Adjusting biaxial strain in the (001) plane in Si3Ge (C2) until the maximum zone-centre phonon frequency without LO shift matches the target

Question for this entry: at which biaxial strain in the (001) plane does the maximum zone-centre phonon frequency without LO shift of Si3Ge (C2) come to 451.1 cm⁻¹ (within 3.0 cm⁻¹)? I answer it with MACE-MPA-0 runs in MACE. Runs are possible at -4.5, -3, -1.5 and 0 % and at no other setting.

I started at -1.5 % and got 424.4 cm⁻¹. That is too low, and one run does not tell me which way to go, so I made a second run at -4.5 %. It gives 458.3 cm⁻¹. Target bracketed by -4.5 % and -1.5 %. Next run at -3 %, in between: 443.0 cm⁻¹. I found no setting that works. Between the adjacent settings -4.5 % and -3 % the result passes through 451.1 cm⁻¹, but neither run is within tolerance. The nearer one is -4.5 % at 458.3 cm⁻¹. Drawing a straight line between the two results, I would expect the target at roughly -3.8 %.

Below is each run I described above, listed in the order of running.

```json
[
  {"strain (%)": -1.5, "max. phonon at Γ, no LO shift (cm⁻¹)": 424.4},
  {"strain (%)": -4.5, "max. phonon at Γ, no LO shift (cm⁻¹)": 458.3},
  {"strain (%)": -3, "max. phonon at Γ, no LO shift (cm⁻¹)": 443.0}
]
```